### Setting the mean nearest-neighbour distance of CdHg2Te3 (C2) by strain along [100] under uniaxial stress

Calculations with MACE-MPA-0 in MACE are used to locate the strain along [100] under uniaxial stress at which the mean nearest-neighbour distance of CdHg2Te3 (C2) equals 2.7545 Å to within 0.0005 Å. Runs are available only at -1.5, 0, +1.5 and +3 %.

A first calculation at +3 % yields 2.7581 Å. The result so far is too high. Since stretching a crystal usually moves its atoms apart, the next run uses 0 %, which gives 2.7511 Å. From the last two runs, a straight line places the target at roughly +1.5 %, so the nearest available setting, +1.5 %, is run next and gives 2.7546 Å. This meets the target of 2.7545 Å within the allowed deviation. No further runs are needed.

The complete set of runs, in the order they were made, appears in the table below.

```
strain (%)  mean nearest-neighbour distance (Å)
3                                        2.7581
0                                        2.7511
1.5                                      2.7546
```